Biaxial strain in the (11-20) plane as a means of setting the density of MnB2 (P6/mmm)

The aim is to find, by calculation with PBE in the unnamed plane-wave code, the biaxial strain in the (11-20) plane for which the density of MnB2 (P6/mmm) equals 5.95 g/cm³ within 0.02 g/cm³. Calculations are available at -3.6, -2.4, -1.2 and 0 % and at no other settings.

A first calculation is made at 0 % and returns 5.62 g/cm³. So far the result is too low. It is known that stretching a crystal usually lowers its density, and this points the search toward -2.4 %. The value there is 5.84 g/cm³. A straight line through the last two runs reaches the target at about -3.6 %. The nearest available setting is -3.6 %, which gives 5.94 g/cm³. Since this falls within the tolerance, the search is complete.